## Screening crystals of space group Imm2 for a target band gap

Which of 14 crystals of space group Imm2 has a band gap of 0.344 eV, within 0.070 eV? We calculate the band gap with vdW-DF-cx in SIESTA, one candidate at a time. For all candidates, the mean atomic mass is known in advance:

| candidate | mean atomic mass (u) |
|---|---|
| BeHg4Te5 | 144.9 |
| ZnHg4Te5 | 150.6 |
| GaIn2Sb3 | 110.8 |
| MgZnAl2Ga2O8 | 29.4 |
| ZrHfTiN3 | 59.9 |
| ZnCd2SeS2 | 72.2 |
| Si5Sn | 43.2 |
| Zn5TeSeS3 | 63.0 |
| In5P3N2 | 69.5 |
| HfWGeSnO8 | 56.8 |
| Al2Ga2InP5 | 46.3 |
| MgHg4Te5 | 146.5 |
| Mg2Zn2SiSnO8 | 32.4 |
| Ge3C | 57.5 |

Earlier results for crystals of space group Imm2 show that those with a higher mean atomic mass mostly have a smaller band gap, and we use this to guide the choice. The first candidate is HfWGeSnO8, and its band gap comes out as 0.000 eV. The result lies below the target, so we pick Si5Sn, whose mean atomic mass of 43.2 u is lower. Its result is 0.318 eV. This matches the target of 0.344 eV within the tolerance, so this crystal is the one we were looking for, found after two runs.